### Screening crystals that contain barium for a chosen minimum direct gap

Let's find a crystal among 14 crystals that contain barium whose minimum direct gap is 0.46 eV, within 0.10 eV. We run CP2K with rev-vdW-DF2 on one candidate at a time.

The table below lists the volume per atom for each candidate, taken from earlier calculations.

```
candidate	structure	volume per atom (Å³)
Ba2YNbO6	Fm-3m	15.388
BaIF	P4/nmm	29.045
BaF2	fluorite	20.098
Ba2GeO4	I4/mmm	15.228
K3BaSe2Cl	P4/mmm	39.605
BaGeCl4	P4/nmm	27.125
Ba2PbO4	I4/mmm	18.228
Ba2ZrTiO6	P4/mmm	14.113
BaLiBi	P-6m2	34.063
BaGeF4	P4/nmm	16.316
BaLiP	P-6m2	25.199
Ba2Bi2Se5	P-3m1	32.766
BaSe3	P-42_1m	29.073
BaAlSiH	P3m1	21.031
```

Earlier results for crystals that contain barium show that those with a larger volume per atom mostly have a smaller minimum direct gap, and we use this to guide the choice. Our first choice is BaGeF4, and we get 4.01 eV. The result exceeds the target. The next choice, Ba2Bi2Se5, has a larger volume per atom of 32.766 Å³ and gives 0.45 eV. That settles it: this is the crystal we were looking for, found after two runs.